To identify, among 12 films with (010) faces, a crystal with an electron affinity of 4.367 eV to within 0.100 eV, r2SCAN calculations in VASP are carried out for one candidate after another.

Earlier calculations give the band gap of each candidate, as listed in the table below.

| candidate | crystal structure | film | band gap (eV) |
|---|---|---|---|
| ZnCdSeS(010) | Pmc2_1 | 7.0 Å | 2.216 |
| MgCdHgTe3(010) | Imm2 | 4.6 Å | 1.931 |
| Al2InSb3(010) | Imm2 | 13.5 Å | 0.874 |
| RbK2Cl3(010) | Immm | 12.7 Å | 5.633 |
| Na2CuF4(010) | P2_1/c | 4.6 Å | 2.370 |
| ZrHfO4(010) | Pc | 5.0 Å | 3.930 |
| InAgS2(010) | Pna2_1 | 16.3 Å | 1.325 |
| MgPbS2(010) | Pmmn | 17.1 Å | 1.774 |
| TaNbAsP(010) | Imm2 | 3.4 Å | 0.169 |
| YNbO4(010) | Imm2 | 9.9 Å | 3.869 |
| V2Mn2O7(010) | C2/m | 8.5 Å | 0.862 |
| KSeCN(010) | Pbcm | 16.7 Å | 4.184 |

In earlier results for films with (010) faces, the band gaps and electron affinities have mostly moved in opposite directions, a larger band gap usually meaning a smaller electron affinity. The selection follows this pattern. The calculation for Na2CuF4(010), the first candidate, yields 3.806 eV. Being too low, the result points towards a smaller band gap. The choice falls on MgPbS2(010) (1.774 eV), which gives 2.942 eV. Contrary to the rule of thumb, MgPbS2(010) has moved away from the target, and so the band gap cannot be the only factor. We carry on with the remaining candidates. As the result falls short of the target, the next candidate should have a smaller band gap. TaNbAsP(010), with 0.169 eV, yields 4.867 eV. The two most recent results, taken as lying on a straight line, indicate a band gap of approximately 0.586 eV. V2Mn2O7(010), with 0.862 eV, is closest to this and yields 4.413 eV. This is the crystal that was looked for, and no further candidates need be examined.